Which of 10 films with (010) faces that contain nitrogen has an ionisation energy of 2.6 eV, within 0.1 eV? We answer this by calculating the ionisation energy with PBEsol in VASP 6.6.1, one candidate after the other.

The table below lists the band gap of every candidate, as known from earlier calculations.

<table>
<tr><th>candidate</th><th>crystal structure</th><th>film</th><th>band gap (eV)</th></tr>
<tr><td>GeSnN2(010)</td><td>Ima2</td><td>11.5 Å</td><td>0.620</td></tr>
<tr><td>YSc2N3(010)</td><td>Immm</td><td>4.6 Å</td><td>0.402</td></tr>
<tr><td>Sc3Al2N5(010)</td><td>Immm</td><td>8.8 Å</td><td>0.718</td></tr>
<tr><td>CaLiN(010)</td><td>Pnma</td><td>5.4 Å</td><td>0.588</td></tr>
<tr><td>Sr2ZrHfN4(010)</td><td>C2/m</td><td>8.3 Å</td><td>0.375</td></tr>
<tr><td>NaNO2(010)</td><td>Imm2</td><td>8.1 Å</td><td>1.773</td></tr>
<tr><td>Y4InN5(010)</td><td>Immm</td><td>4.8 Å</td><td>1.110</td></tr>
<tr><td>InAlN2(010)</td><td>Pna2_1</td><td>6.6 Å</td><td>1.290</td></tr>
<tr><td>GaInN2(010)</td><td>Pmc2_1</td><td>11.7 Å</td><td>0.525</td></tr>
<tr><td>ZnGeN2(010)</td><td>Pna2_1</td><td>9.6 Å</td><td>1.637</td></tr>
</table>

To choose the next candidate, the workflow relies on earlier results for films with (010) faces that contain nitrogen: in these, a larger band gap mostly comes with a higher ionisation energy. First up is Y4InN5(010), with a result of 3.4 eV. Too high, so we choose a smaller band gap. The next candidate is Sc3Al2N5(010) (0.718 eV), which gives 3.9 eV. The result for Sc3Al2N5(010) moved away from the target, against the rule of thumb, so the band gap is not all that counts. The search goes on. Since the value is too high, we pick Sr2ZrHfN4(010), whose band gap is smaller at 0.375 eV. The calculation gives 2.6 eV. This crystal therefore meets the target of 2.6 eV, and the search is complete after three runs.